Which of the crystals that contain osmium reaches the target density of states near the Fermi level

Using PBEsol in FLEUR, we calculate the density of states near the Fermi level of 13 crystals that contain osmium one by one until one reaches 0.89 states/eV per atom within 0.03 states/eV per atom. The table lists the mean atomic mass of each candidate, which is already known.

```
candidate,mean atomic mass (u)
NiPt2Os (P4/mmm),159.8
NbOs2 (cubic Laves),157.8
AlOs3 (Fm-3m),149.4
GdOs2Si2 (I4/mmm),118.8
LiOsO3 (R-3c),49.0
OsPbAsP (P3m1),125.8
HoOs2Sn2 (I4/mmm),156.6
YOs2Si2 (I4/mmm),105.1
FeOs2Sn (Heusler),138.8
LuOs2Si2 (I4/mmm),122.3
Al2RhOs (Heusler),86.8
OsO2 (rutile),74.1
GaOs3 (Fm-3m),160.1
```

Among crystals that contain osmium, a higher mean atomic mass mostly goes with a higher density of states near the Fermi level, according to earlier results. The search uses this to pick the next candidate.

LiOsO3 comes first and gives 0.53 states/eV per atom. The value falls short, so we move to OsO2, with a higher mean atomic mass of 74.1 u. It returns 0.46 states/eV per atom. Contrary to the rule of thumb, OsO2 takes the value further from the target. The mean atomic mass alone does not decide the outcome, and we continue. Since the value lies below the target, we choose a higher mean atomic mass and calculate Al2RhOs (86.8 u), which gives 0.32 states/eV per atom. With Al2RhOs, the value moves away from the target despite the rule of thumb. The mean atomic mass is thus not the only factor, and we go on. Since the value lies below the target, we choose a higher mean atomic mass and calculate YOs2Si2 (105.1 u), which gives 0.57 states/eV per atom. From a linear estimate, the target lies at a mean atomic mass of about 128.5 u. Among the candidates left, OsPbAsP is closest with 125.8 u, giving 0.63 states/eV per atom. Since the value lies below the target, we choose a higher mean atomic mass and calculate FeOs2Sn (138.8 u), which gives 0.88 states/eV per atom. It is the crystal the search is after, so no further candidate is checked.